A crystal with the wanted minimum direct gap among crystals of space group Cm

This report tracks a search among 11 crystals of space group Cm for a minimum direct gap of 0.431 eV within 0.080 eV, using PBE in FLEUR MaX-R8.1, one candidate per run. Relaxation of the structures was done earlier, with PBEsol. The mean atomic mass is available for all candidates:

| candidate | mean atomic mass (u) |
|---|---|
| AlGa5N6 | 38 |
| Zn4S3O | 47 |
| Y3Sc2GaN6 | 43 |
| Al4SbAs2P | 51 |
| Al3In5AsP7 | 59 |
| ScAlInN3 | 38 |
| Sc5AlN6 | 28 |
| AlGa3O6 | 33 |
| Al3InAs3P | 56 |
| LaY3O6 | 50 |
| Hg3PbTe2Se2 | 153 |

For crystals of space group Cm, earlier results link a higher mean atomic mass mostly to a smaller minimum direct gap. The next candidate is chosen accordingly. The first calculation, for ScAlInN3, gives 1.813 eV. The result is above the target, so the next candidate has a higher mean atomic mass. Al3In5AsP7, at 59 u, gives 1.269 eV. This is too high, so next is a crystal with a higher mean atomic mass: Hg3PbTe2Se2, with 153 u. It gives 0.438 eV. The target of 0.431 eV is met, and the search ends with this crystal.